Here we look for a biaxial strain in the (0001) plane that brings the maximum zone-centre phonon frequency without LO shift of Na3I2Cl (P-3m1) to 170.72 cm⁻¹. The tolerance is 1.00 cm⁻¹. The runs use PBE in VASP 6.6.1. Keep the available settings in mind. They are -1.5, 0, +1.5 and +3 %, and nothing in between.

The first run, at 0 %, gives 188.58 cm⁻¹. That is too high. One run does not tell us which way to go, so we try a second setting, +1.5 %. It gives 178.57 cm⁻¹. A straight line through the last two runs reaches the target at about +2.7 %. The nearest available setting is +3 %. It gives 170.44 cm⁻¹. That is within the tolerance, so the search stops here.